Finding the biaxial strain in its plane that gives HgPbSe2 (single layer) a chosen film height

Which biaxial strain in its plane gives HgPbSe2 (single layer) a film height of 5.049 Å, within 0.010 Å? Calculations with PBEsol, carried out in VASP 6.6.1, settle this. Runs can be carried out at -1.5, -0.75, 0, +0.75 and +1.5 %, and at no other setting.

Starting at 0 %, the calculation returns 5.104 Å. The value so far exceeds the target. To find the direction, a second run is made at -0.75 %, which gives 5.154 Å. Drawing a straight line through the two latest points places the target near +0.82 %. The run is made at +0.75 %, the nearest available setting, and gives 5.055 Å. This result is within the tolerance. No further run is needed.